For MgSc2GeO6 (P2_1/c), the aim is a lattice parameter b of 5.3118 Å within 0.0040 Å, reached by varying the pressure. The runs use MACE-MPA-0 in MACE. Runs can be carried out at 0, 5, 10 and 15 GPa, and at no other setting.

The first run, at 15 GPa, gives 5.2857 Å. Physical reasoning fixes the next step. The present value is too low, and pressure usually shortens the lattice parameters, so the search continues with 10 GPa, giving 5.3126 Å. This satisfies the tolerance, which concludes the search.